Using PBE in Quantum ESPRESSO, we search 9 films with (100) faces for one with an electron affinity of 3.083 eV, allowing a deviation of 0.100 eV. Candidates are calculated one at a time.

We start from the band gap of each candidate, which earlier calculations have already provided:

| candidate | crystal structure | film | band gap (eV) |
|---|---|---|---|
| MgZnO2(100) | Pmn2_1 | 5.0 Å | 2.2 |
| SrZrO3(100) | Pnma | 11.8 Å | 3.6 |
| Ga4InP5(100) | Imm2 | 7.9 Å | 1.3 |
| TiO2(100) | rutile | 7.0 Å | 2.1 |
| Al2O3(100) | Pbcn | 3.5 Å | 3.0 |
| Na5Br4Cl(100) | I4/mmm | 4.2 Å | 3.9 |
| NbGaO4(100) | Cmmm | 13.1 Å | 1.2 |
| LaNbSi2O8(100) | I-4m2 | 6.9 Å | 2.5 |
| Na4ZrCO6(100) | C2 | 4.7 Å | 2.4 |

Among films with (100) faces, earlier results suggest that the electron affinity is mostly smaller when the band gap is larger. The search makes use of this trend.

The first candidate is Na5Br4Cl(100), with an electron affinity of 2.299 eV. Since the result is below the target, we look for a smaller band gap. SrZrO3(100), at 3.6 eV, gives 2.135 eV. The result for SrZrO3(100) moved away from the target, against the rule of thumb. So the band gap is not all that counts. The search goes on. Since the result is below the target, we look for a smaller band gap. Al2O3(100), at 3.0 eV, gives 3.112 eV. Since this is close enough to 3.083 eV, we have found the crystal and stop here after three runs.